**Finding a target band gap within crystals of space group P4/nmm**

Goal: a band gap of 5.09 eV, with a tolerance of 0.20 eV. Candidates: 12 crystals of space group P4/nmm. Method: r2SCAN+D4 in VASP 6.6.1, one crystal per run. Known from earlier calculations, the volume per atom values of the candidates are as follows.

| candidate | volume per atom (Å³) |
|---|---|
| NaMgSb | 27.0 |
| LiHO | 8.4 |
| NaMgP | 20.9 |
| CsCdSb | 36.5 |
| LaClO | 19.4 |
| MgAgSb | 22.1 |
| NaHO | 10.1 |
| NaMgAs | 22.6 |
| BiBrO | 21.1 |
| BaClF | 23.1 |
| BiClO | 18.7 |
| KMgSb | 31.6 |

The choice rests on earlier results for crystals of space group P4/nmm. There, the band gap is mostly smaller where the volume per atom is larger.

1. First up: CsCdSb. Result: 0.00 eV.
2. To bring the value up, the next candidate has a smaller volume per atom: BiClO (18.7 Å³). It returns 3.01 eV.
3. The last result is below the target, so the search moves to a smaller volume per atom. NaHO, with 10.1 Å³, gives 4.25 eV.
4. Below target, so LiHO is chosen for its smaller volume per atom of 8.4 Å³. It yields 5.01 eV.

This is the crystal that was looked for.